Target: a minimum direct gap of 5.085 eV ± 0.030 eV for SiGeN2O (Cm), by adjusting the biaxial strain in the (001) plane. Calculations: SCAN, VASP. The calculations can be run at -3.6, -2.4, -1.2 and 0 % and at no other settings.

A first run at 0 % yields 4.456 eV. Since the first run already sat at the end of the range and fell short of the target, only settings on one side are left. Next is -1.2 %: 4.680 eV. A linear estimate from the last two points puts the target near -3.4 %. We run at -3.6 %, the closest setting, and get 5.089 eV. This is within the tolerance, so the search ends.